Task: find the pressure at which the volume per atom of HfWO5 (I4mm) reached 19.170 Å³, within 0.050 Å³. Calculations were run with MACE-MPA-0 in MACE 0.3.16. Only the settings 0, 1.5, 3, 4.5 and 6 GPa were available for runs.

Run 1 was made at 6 GPa and gave 18.872 Å³. Since the value was too low and pressure lowers the volume per atom, the setting was moved to 4.5 GPa. That run gave 19.155 Å³. That met the target within the tolerance. The search was closed after two runs.